### Finding the share of Sb replaced by As at which ZrTiAl2Sb2 (F222) reaches a target lattice parameter b

Finding the share of Sb replaced by As at which the lattice parameter b of ZrTiAl2Sb2 (F222) is 9.2219 Å, within 0.0070 Å, took several PBE calculations in VASP 6.6.1, which I describe below. The settings open to us are 0, 8.33, 12.5 and 25 %, and no other values can be run.

The first setting was 8.33 %, with a result of 9.2497 Å. Since the result was too high and one point alone gives no direction, I added a run at 0 %, which came out at 9.2918 Å. A straight line through the last two runs reaches the target at about 13.8 %, and the nearest setting available is 12.5 %, which gave 9.2246 Å. This run, at 12.5 %, gave 9.2246 Å, which is close enough to 9.2219 Å, and so three runs were enough.